# Search among crystals of space group P2_1/m for a chosen minimum direct gap

The question here is which of 10 crystals of space group P2_1/m has a minimum direct gap of 1.5 eV, within 0.1 eV. The minimum direct gap was calculated with r2SCAN+rVV10 in VASP, for one candidate at a time. Below, the candidates are listed together with their volume per atom from earlier calculations.

```
candidate  volume per atom (Å³)
ZrS3                     20.896
Sn2TeSe                  29.833
HfS2                     19.712
WMoTe3Se                 24.662
Ge4TeSe3                 24.855
Pb2TeSe                  31.588
HfSeS                    23.899
HfS3                     20.327
GeSnSeS                  24.277
PbTeO3                   17.026
```

Among crystals of space group P2_1/m, a larger volume per atom mostly goes with a smaller minimum direct gap, according to earlier results. This guides which candidate to try next.

We started with WMoTe3Se, which gives 1.1 eV.

Too low a value calls for a smaller volume per atom. The next candidate is ZrS3, at 20.896 Å³, and it gives 1.5 eV.

This crystal therefore meets the requirement, and no further candidates need to be calculated.